Using HSE06 in VASP, I calculate the minimum direct gap of one candidate at a time, looking among 10 crystals of space group I4/mmm for a value of 1.741 eV within 0.200 eV. The geometries come from an earlier relaxation with r2SCAN.

Known values of the mean atomic mass for the candidates:

| candidate | mean atomic mass (u) |
|---|---|
| CaC2 | 21.37 |
| Ca2SiO4 | 24.61 |
| BaMg2Sb2 | 85.89 |
| Cs5Sr2Bi3 | 146.67 |
| Mg4ZnO5 | 24.26 |
| GaO | 42.86 |
| Bi2TeO2 | 115.51 |
| AlO | 21.49 |
| InO | 65.41 |
| SrCaSb | 83.15 |

Earlier results for crystals of space group I4/mmm show that those with a higher mean atomic mass mostly have a smaller minimum direct gap. I use this to guide the choice.

1. My first run is for CaC2. The minimum direct gap is 3.769 eV.
2. The result is above the target. Next is InO, whose mean atomic mass is higher at 65.41 u. It gives 1.627 eV.

This is the crystal I was looking for, so the search ends here.